Finding the biaxial strain in the (001) plane at which TiCu (P4/nmm) reaches the wanted volume per atom

My goal was a volume per atom of 14.419 Å³ for TiCu (P4/nmm), within 0.030 Å³, by adjusting the biaxial strain in the (001) plane. I did the calculations in UPET 0.3.1 at the PET-OMat-S level. Any run I do has to be at one of 0, +1, +2 and +3 %, as no other settings are possible.

The first calculation was at 0 %. It came out at 14.342 Å³. The last result was too low, and since stretching a crystal usually gives it more volume, +2 % was the sensible next setting. That run gave 14.635 Å³. The target lies between the results at 0 % and +2 %, so I tried +1 %, which is between them. It gave 14.479 Å³. I ended without a setting that works. 0 % and +1 % are adjacent settings whose results bracket 14.419 Å³, yet both miss the tolerance. +1 % comes closest at 14.479 Å³, and interpolating linearly puts the target near +0.6 %.